We want to find the biaxial strain in the (010) plane at which ZnCdHg3Te4Se (Cm) has a density of 6.891 g/cm³, allowing a tolerance of 0.009 g/cm³. The calculations use PET-MAD-S 1.6 in UPET 0.3.1. Only the settings 0, +0.8, +1.6 and +2.4 % were available for the runs.

At +2.4 %, the starting point, the result is 6.763 g/cm³.

Because stretching a crystal usually lowers its density, a result that is too low tells us which side of the range to try next. We therefore choose +0.8 % and obtain 6.888 g/cm³.

The result is close enough to the target of 6.891 g/cm³, and the search stops after two runs.